### The net spin moment per atom of CrFe4SiB2 (I4/mcm) as a function of pressure, with a search for a target value

Here I determine, with PBE calculations in SIESTA 5.4.2, the pressure at which CrFe4SiB2 (I4/mcm) has a net spin moment per atom of 0.749 μB within 0.005 μB. The geometries used here had been relaxed with PBEsol in advance. Only the settings 0, 2.5, 5 and 10 GPa can be calculated here.

My first run is at 0 GPa and yields 0.842 μB. At the extreme setting used first, the computed value is too high. The remaining settings lie on a single side, and 5 GPa is taken next. It gives 0.797 μB.

The last two runs, joined by a straight line, point to about 10.3 GPa. I take 10 GPa as the nearest setting and obtain 0.746 μB. That is close enough to the target of 0.749 μB, and the search ends here.